Finding the biaxial strain in its plane that gives W3MoSe6S2 (single layer) the wanted mean nearest-neighbour distance

For W3MoSe6S2 (single layer), we search for the biaxial strain in its plane that gives a mean nearest-neighbour distance of 2.4675 Å within 0.0010 Å, calculating each setting with GFN1-xTB in tblite. Keep in mind that calculations are available only at -1, 0, +1 and +2 %, so the answer has to be one of these settings.

A first run at 0 % gives 2.4741 Å.

So far the result is too high. Recall that stretching a crystal usually moves its atoms apart. Following that, we try -1 % next and obtain 2.4677 Å.

This is within the tolerance, so the search stops here.